The search concerned 11 films that contain cadmium. An ionisation energy of 5.370 eV, with a tolerance of 0.080 eV, was to be found, and the candidates were calculated one at a time at the PBE level with VASP.

The table below gives the band gap of each candidate, as obtained in earlier calculations.

| candidate | crystal structure | film | band gap (eV) |
|---|---|---|---|
| ZnCdO2(11-20) | P3m1 | 6.9 Å | 0.92 |
| MgCd2Se3(10-10) | P6_3mc | 3.8 Å | 2.02 |
| CaCdF4(100) | Pmmn | 3.9 Å | 4.05 |
| Mg2ZnCdS4(11-20) | P3m1 | 8.1 Å | 2.60 |
| Zn3Cd2S5(11-20) | R3m | 7.9 Å | 2.06 |
| Zn2Cd2Te3Se(11-20) | R3m | 8.9 Å | 1.42 |
| ZnCdHgSe3(11-20) | P3m1 | 8.6 Å | 1.10 |
| CdF2(111) | fluorite | 15.9 Å | 2.98 |
| CdSe(110) | zinc blende | 8.7 Å | 1.36 |
| CdTe(11-20) | wurtzite | 14.0 Å | 1.29 |
| Be2Cd2TeS3(11-20) | P3m1 | 3.9 Å | 2.71 |

The selection is guided by earlier results for films that contain cadmium, in which a larger band gap mostly went with a higher ionisation energy. Zn3Cd2S5(11-20) was calculated first, yielding an ionisation energy of 6.115 eV. The value exceeds the target. Accordingly, CdTe(11-20), whose band gap is smaller at 1.29 eV, was calculated next and yielded 5.352 eV. The target of 5.370 eV is thus met within the tolerance, and the search is concluded after two runs.